This search covers 11 crystals that contain bismuth. The goal is a volume per atom of 23.11 Å³ within 0.40 Å³, and we calculate candidates one at a time using PBE in VASP 6.6.1. The mean atomic mass of each candidate is known beforehand and is shown below.

| candidate | structure | mean atomic mass (u) |
|---|---|---|
| Ti4Bi2Te | P-4m2 | 105.3 |
| Bi2Se3 | Cmmm | 131.0 |
| Bi3O | Cu3Au type | 160.7 |
| Si3Bi2TeSe2 | I4/mmm | 98.5 |
| BiAs4Se | P4/mmm | 97.9 |
| Ti2BiO3 | P-3m1 | 58.8 |
| In2Bi | P6_3/mmc | 146.2 |
| Bi2CS3 | Amm2 | 87.7 |
| In4BiSb3 | I-42m | 129.2 |
| BiS | CsCl type | 120.5 |
| BiS7 | P-3m1 | 54.2 |

Past results for crystals that contain bismuth point the way: a higher mean atomic mass has mostly come with a larger volume per atom, and the choice follows from that.

We start with Ti4Bi2Te, which gives a volume per atom of 22.49 Å³. That is too low, so a crystal with a higher mean atomic mass is next: BiS, whose mean atomic mass is 120.5 u. It gives 23.24 Å³. That fits the target of 23.11 Å³, so this crystal is the answer.